The question was at which biaxial strain in the (001) plane the mean nearest-neighbour distance of Si4GeSnC4 (Imm2) comes to 2.016 Å, within 0.001 Å. I answered it by calculations with GFN1-xTB in tblite. The calculations can only be carried out at -1, 0, +1 and +2 %, so the answer is limited to these settings.

A first run at −1 % gave a value of 1.993 Å. It is known that stretching a crystal usually moves its atoms apart. As the value was too low, the next run used +1 %, and the result was 2.009 Å. On a straight line through the two latest runs, the target falls at about +1.9 %. The run at +2 %, the closest available, gave 2.017 Å. As this is within the tolerance, no further runs were needed. The search took three runs in total.